A target maximum zone-centre phonon frequency without LO shift among elemental crystals

Among 8 elemental crystals, one with a maximum zone-centre phonon frequency without LO shift of 92.7 cm⁻¹, within 6.0 cm⁻¹, is sought. Candidates are calculated one at a time with MACE-MPA-0 in MACE 0.3.16. From earlier calculations, the volume per atom of every candidate is already known.

| candidate | volume per atom (Å³) |
|---|---|
| Sn (hcp) | 27.47 |
| Sn (diamond) | 35.80 |
| Mo (hcp) | 16.20 |
| La (P6_3/mmc) | 37.01 |
| Rh (P6_3/mmc) | 14.11 |
| Pb (diamond) | 42.54 |
| In (I4_1/amd) | 28.19 |
| Ir (hcp) | 14.44 |

The choice rests on earlier results for elemental crystals, in which a larger volume per atom mostly comes with a lower maximum zone-centre phonon frequency without LO shift.

The search starts with Sn (diamond), which gives 157.6 cm⁻¹. Since the value is too high, Pb follows, with its larger volume per atom of 42.54 Å³. The result is 95.8 cm⁻¹. This crystal meets the target within the tolerance, which ends the search.